Target: a band gap of 4.19 eV within 0.10 eV. Candidates: 13 crystals of three elements. Calculations: MS2, GPAW 26.7.0, one at a time. For each candidate, the formation energy is already available from earlier calculations:

```
candidate  structure  formation energy (eV/atom)
SnSiO4          Cmmm                       −2.07
SbHF2         P4/mmm                       −1.17
LiLuO2      I4_1/amd                       −2.95
GaCuO2      P6_3/mmc                       −1.32
BaCuAs         P-6m2                       −0.76
GaB2P3         I-4m2                       −0.28
TaCu2Ru       P4/mmm                       −0.04
KNbSe3           R3m                       −0.81
Cu2AgGe      Heusler                        0.08
GaInSb2         P3m1                       −0.08
In3BP4         P-43m                       −0.09
GaInN2         P-4m2                       −0.15
GaB3Sb4        P-43m                        0.35
```

Trend for crystals of three elements from earlier results: higher formation energy, mostly smaller band gap. The candidates are chosen accordingly.

First, TaCu2Ru. Result: 0.00 eV. Too low. Next candidate, lower in formation energy: SnSiO4 (−2.07 eV/atom), with 2.68 eV. Too low, so a crystal with a lower formation energy is next: LiLuO2, with formation energy −2.95 eV/atom. It gives 4.17 eV. 4.17 eV for LiLuO2 is within the tolerance. Search finished after three runs.